Tuning the density of TiSiC2 (P3m1) by biaxial strain in the (0001) plane

Calculations with PBE in GPAW are used to find the biaxial strain in the (0001) plane at which the density of TiSiC2 (P3m1) comes to 3.569 g/cm³, to within 0.009 g/cm³. Calculations are available only at -2.4, -1.2, 0, +1.2 and +2.4 %.

A first calculation at 0 % yields 3.511 g/cm³. So far the result is too low. It is known that stretching a crystal usually lowers its density. The search therefore moves to −1.2 %, and the result there is 3.550 g/cm³. The change was in the right direction, though insufficient. Continuing further, a run at −2.4 % gives 3.594 g/cm³. The target of 3.569 g/cm³ lies between the results for −2.4 % and −1.2 %, which are neighbouring settings, but neither result is within the tolerance. The closer of the two is −1.2 %, with 3.550 g/cm³. Linear interpolation between the two results reaches the target at about −1.7 %.

All runs are listed in the following table in the order of their execution.

```
strain (%)  density (g/cm³)
0                     3.511
−1.2                  3.550
−2.4                  3.594
```